Screening crystals with the rock-salt structure by effective electron mass

The task is to find which of 10 crystals with the rock-salt structure has an effective electron mass of 0.53 mₑ, to within 0.01 mₑ. Calculations with PBE in GPAW 26.7.0 give the effective electron mass of one candidate at a time.

Earlier calculations give the band gap of each candidate, as the table below lists.

| candidate | band gap (eV) |
|---|---|
| SrSe | 2.277 |
| LiBr | 4.901 |
| MgS | 2.768 |
| SrS | 2.548 |
| CaS | 2.410 |
| SrTe | 1.826 |
| GeTe | 0.353 |
| KCl | 5.097 |
| SrO | 3.374 |
| LiCl | 6.280 |

For crystals with the rock-salt structure, earlier results link a larger band gap to a larger effective electron mass in most cases, and the search relies on this link.

First in line is SrSe, with a calculated effective electron mass of 0.40 mₑ. The result falls short of the target. We turn to a crystal with a larger band gap, SrO with 3.374 eV, and obtain 0.53 mₑ. This crystal fits the target of 0.53 mₑ, and the search concludes after two runs in total.